This section looks among 11 crystals that contain silver for one whose density of states near the Fermi level lies within 0.020 states/eV per atom of 0.844 states/eV per atom. Each candidate was calculated in turn with PW91 in VASP. Before these calculations, I relaxed the crystal structures with PBE. The search draws on the known mean atomic mass of each candidate, given in this table.

| candidate | mean atomic mass (u) |
|---|---|
| In2NiCuAg4 (Pmm2) | 98 |
| GaCoAgSb (Pmn2_1) | 90 |
| AgSe (zinc blende) | 93 |
| AgAu (R-3m) | 152 |
| ZnFeNiAg (Pmm2) | 72 |
| In2Ag (I4/mcm) | 113 |
| NiCuAg4Sn2 (Pmm2) | 99 |
| In4Ag (I4/mmm) | 113 |
| NiCuAg4Ge2 (Pmm2) | 87 |
| K2CoAgF6 (Fm-3m) | 36 |
| InCoAgSb (Pmn2_1) | 101 |

Among crystals that contain silver, a higher mean atomic mass has mostly gone with a lower density of states near the Fermi level in earlier results. This guided the choice of candidates.

A first calculation for InCoAgSb gave 0.634 states/eV per atom. As the result was below the target, the next candidate needed a lower mean atomic mass. ZnFeNiAg, with 72 u, gave 0.844 states/eV per atom. With this result inside the tolerance, this crystal is the one sought, found after two runs.